Which of 11 crystals of three elements has an effective hole mass of 1.99 mₑ, within 0.06 mₑ? This was determined by calculating the effective hole mass of one candidate at a time in CP2K 2026.2 with PBEsol.

The following table lists the previously calculated band gap of each candidate.

| candidate | structure | band gap (eV) |
|---|---|---|
| MgSeO4 | Cmcm | 2.919 |
| Mg7ZnSe8 | Cmmm | 0.715 |
| SrAg2S2 | I4_1/amd | 1.925 |
| K3InF6 | Fm-3m | 5.170 |
| Y2Ge2Te5 | P-3m1 | 0.833 |
| Sc3In2N5 | C2/m | 1.538 |
| Ca3Sn2O7 | Cmcm | 2.048 |
| NbBiO4 | P-4m2 | 0.430 |
| Zr3TiO8 | Pmm2 | 2.667 |
| ZrHfO4 | Pmma | 3.959 |
| LiCrS2 | C2/m | 0.944 |

Earlier results for crystals of three elements indicate that those with a larger band gap mostly have a larger effective hole mass, and the choice was guided by this.

1. NbBiO4 was calculated first and gives 0.71 mₑ.
2. To bring the result up, MgSeO4 was tried, having a larger band gap of 2.919 eV. It gives 2.02 mₑ.

This is therefore the crystal that was being looked for, with the target of 1.99 mₑ met within tolerance.